Among 12 crystals of space group P-3m1, we look for one with a net spin moment per atom of 0.867 μB, within 0.040 μB. The net spin moment per atom is calculated with LDA (VWN) using FLEUR MaX-R8.1, for one candidate after another. Before these calculations, the structures had been relaxed with another method, PBEsol. For each candidate, the density of states near the Fermi level is known from earlier calculations:

| candidate | DOS within 0.2 eV of the Fermi level (states/eV per atom) |
|---|---|
| CoCuPd | 0.95 |
| Ti2CrN3 | 0.52 |
| MnAg2N2 | 0.45 |
| CdCu2SnO4 | 0.55 |
| CaMn2Sb2 | 1.15 |
| SrMn2As2 | 0.78 |
| CoIr | 1.01 |
| Fe2Si | 0.65 |
| CoNiPd | 1.26 |
| FeCoPd | 0.97 |
| Ta2CrC3 | 0.50 |
| CoCu | 0.63 |

For crystals of space group P-3m1, a higher density of states near the Fermi level has mostly gone together with a larger net spin moment per atom in earlier results. We use this to decide which candidate to try.

For the first candidate, Fe2Si, the net spin moment per atom is 0.655 μB. As the value falls short of the target, a crystal with a higher density of states near the Fermi level is chosen next. This is SrMn2As2, at 0.78 states/eV per atom, and the result is 0.889 μB. This crystal therefore meets the target, and the search stops after two runs.